## Which biaxial strain in the (0001) plane brings HfSiO4 (R-3m) to the wanted in-plane stress?

This report tracks a search: we vary the biaxial strain in the (0001) plane for HfSiO4 (R-3m) until its in-plane stress reaches 0.99 GPa within 0.20 GPa, calculating with PBE in VASP 6.6.1. At present the workflow accepts just the settings -1.5, -0.75, +0.75 and +1.5 %.

We start at -0.75 % and get -1.03 GPa. The result so far is too low. Since more stretching needs more tensile stress, the search moves to +0.75 %, which gives 1.06 GPa. This falls within the tolerance, which completes the search in two runs. An interpolation between the runs puts the exact value of 0.99 GPa at about +0.700 %.